**Crystals that contain calcium: search for a given effective electron mass**

To find which of 16 crystals that contain calcium reaches an effective electron mass of 1.277 mₑ within 0.040 mₑ, we ran mBJ calculations in VASP, one candidate at a time. The crystal structures had been relaxed with r2SCAN before these calculations. The minimum direct gap of each candidate was already known from earlier calculations and is listed below.

```
candidate           structure  minimum direct gap (eV)
CaAlSbO                P6_3mc                      2.5
CaHfAl2O6               I-42m                      4.7
SrCaHf2O6                Amm2                      5.5
CaTi2PbO6                Amm2                      3.3
CaSnO3       cubic perovskite                      4.2
CaHgSO                 P6_3mc                      2.1
Ca3ZnSe4                Pm-3m                      0.5
BaCaHf2O6              P4/mmm                      5.4
CaMgNCl                 I-4m2                      2.7
CaCl2                    Pnnm                      6.7
BaCaZr2O6              P4/mmm                      4.6
CaAlInTe2S2                C2                      3.0
CaAlPO                 P6_3mc                      3.9
K2CaC2O6                 R-3m                      6.8
SrCaPt2O6               P-6m2                      3.1
CaHgC2O6                  R-3                      4.8
```

The choice followed earlier results for crystals that contain calcium, in which a larger minimum direct gap was mostly accompanied by a larger effective electron mass.

We started with CaAlSbO, which gave 0.306 mₑ.

The value was below the target. We moved to a larger minimum direct gap and took CaCl2 (6.7 eV), which gave 1.134 mₑ.

This was too low, so a crystal with a larger minimum direct gap came next: K2CaC2O6, whose minimum direct gap is 6.8 eV. It gave 1.264 mₑ.

The result was within the tolerance, and the search ended with this crystal.